Screening crystals that contain carbon for a target density

The goal is a density of 4.99 g/cm³, within 0.10 g/cm³, among 13 crystals that contain carbon. The candidates are calculated one by one with LDA in CP2K 2026.2. For guidance, the table below gives the known mean atomic mass of each candidate.

| candidate | mean atomic mass (u) |
|---|---|
| SiGeCO6 (P2) | 23.19 |
| Si5GeC4 (R3m) | 26.11 |
| Zr4SeC2S (P-6m2) | 62.49 |
| Si4GeC7 (P-6) | 22.42 |
| YC2 (P6/mmm) | 37.64 |
| Si5PbC6 (Cm) | 34.97 |
| SiSn3C2 (P3m1) | 68.04 |
| Si5Ge4C (Imm2) | 44.30 |
| ZnCdC2O6 (R-3) | 29.78 |
| GeSn3C4 (Pmm2) | 59.60 |
| Mg2ZnC3N6 (C2/m) | 19.51 |
| Si3Sn2C3 (Cm) | 44.71 |
| SiGeSnC3 (Cm) | 42.58 |

Since earlier results for crystals that contain carbon show that those with a higher mean atomic mass mostly have a higher density, we let the mean atomic mass guide which candidate comes next. A first calculation for Zr4SeC2S gives a density of 6.84 g/cm³. The target lies below this value. The next crystal should have a lower mean atomic mass, and Si5Ge4C, at 44.30 u, is chosen. Its result is 4.09 g/cm³. From a straight line through the previous two points, the target should correspond to a mean atomic mass near 50.25 u. Si3Sn2C3, with 44.71 u, is the closest candidate left and comes out at 5.06 g/cm³. This is the crystal we were looking for, so the search ends here, after three runs.